The task is to find the pressure at which the band gap of TaVO5 (Pm) reaches 0.77 eV, within 0.01 eV. LDA calculations in GPAW 26.7.0 provide the answer. We can run calculations only at 0, 3, 6 and 9 GPa.

A first calculation at 6 GPa returns 0.87 eV.

Too high. Since one point does not fix the direction, a second run at 0 GPa follows and yields 0.74 eV.

The results at 0 GPa and 6 GPa fall on either side of the target, so we run 3 GPa in between and obtain 0.77 eV.

This lies within the tolerance around the target of 0.77 eV, so the search stops after three runs.